For Zn4HgSe2S3 (Cm), the biaxial strain in the (0001) plane is changed until the strain normal to the plane is 0.73 %, within 0.20 %. All runs are done with WC in SIESTA 5.4.2. Only the values -2, -1, +1 and +2 % can be sampled in the calculations.

The search begins at +1 %, which gives -0.78 %. The value so far is too low. We know that a crystal that is stretched in a plane usually gets thinner across it. The next run therefore used -2 %. It gave 1.58 %.

A straight line through the last two runs reaches the target at about -0.9 %. The nearest available setting is -1 %, which gives 0.79 %. This value is close enough to the target. The search is complete after three runs.